Task: find the biaxial strain in the (010) plane at which the density of BaTiAg2Se4 (I222) reached 5.558 g/cm³, within 0.007 g/cm³. Calculations were run with PET-MAD-S 1.6 in UPET. We could run the calculations at -3, -2, -1 and 0 %, and at no other settings.

The first run, at 0 %, gave 5.471 g/cm³. The value so far was too low. Since stretching a crystal usually lowers its density, the next run used -1 %, on the side this pointed to, and gave 5.515 g/cm³.

A linear estimate placed the target at about -2.0 %. The run was made at -2 % instead, as the nearest possible setting, and gave 5.561 g/cm³. This result was close enough to the target of 5.558 g/cm³, within the tolerance, and the search was finished.